We want a density of states near the Fermi level of 0.441 states/eV per atom for VSnSe2S2 (P3m1), within 0.007 states/eV per atom. The setting to change is the biaxial strain in the (0001) plane. All runs are LDA calculations in CP2K. The atomic positions and cells had been relaxed with PBE+D3(BJ) before these runs. We can only run the calculation at -1, 0, +1 and +2 %. No other settings are available.

At 0 %, the first run gives 0.390 states/eV per atom. Too low. With only one point, the direction is unclear. A run at -1 % gives 0.353 states/eV per atom. A linear estimate puts the target at about +1.4 %. We choose the nearest setting, +1 %. The run gives 0.442 states/eV per atom. That is within the tolerance, so the search stops here.